CuAg2Sn (P3m1): finding the pressure that gives the wanted density

Here we look for a pressure that brings the density of CuAg2Sn (P3m1) to 9.592 g/cm³. The tolerance is 0.030 g/cm³. The runs use r2SCAN in VASP 6.6.1. Only a fixed set of settings can be run: 0, 2.5, 5 and 7.5 GPa.

The first try is at 0 GPa, and it gives 9.126 g/cm³. With the value too low, we look to what we know: pressure raises the density. This points to 5 GPa, which gives 9.610 g/cm³. That falls within the tolerance. We are done after two runs. For exactly 9.592 g/cm³, we would need about 4.81 GPa, by interpolation between the runs.